# Searching among crystals that contain tantalum for a given Fermi velocity

This section searches 10 crystals that contain tantalum for a Fermi velocity of 6.96 ×10⁵ m/s, with a tolerance of 0.10 ×10⁵ m/s. The Fermi velocity is calculated for each candidate in turn, with RPBE in SIESTA. The crystal structures had been relaxed with PBEsol before these calculations.

Already available for all candidates is the mean atomic mass, listed here:

\begin{tabular}{lr}
\hline
candidate & mean atomic mass (u) \\
\hline
TaMoCS (P3m1) & 80.2 \\
TaMoCO (P3m1) & 76.2 \\
ScTa (P4/mmm) & 113.0 \\
HfTa (Cmmm) & 179.7 \\
TaNb (Cmmm) & 136.9 \\
TaMoCN (P3m1) & 75.7 \\
TaW (CsCl type) & 182.4 \\
TaMn (Cmmm) & 117.9 \\
TaNbW2 (F-43m) & 160.4 \\
TaMoAsC (P3m1) & 91.0 \\
\hline
\end{tabular}

In earlier results for crystals that contain tantalum, mean atomic mass and Fermi velocity have mostly risen together, a higher mean atomic mass going with a higher Fermi velocity. This helps decide which candidate to try.

Starting with ScTa, the Fermi velocity comes out at 3.49 ×10⁵ m/s. Too low, so TaW is tried next, with a higher mean atomic mass of 182.4 u. Its result is 7.01 ×10⁵ m/s. This is the crystal the search was looking for, found after two runs.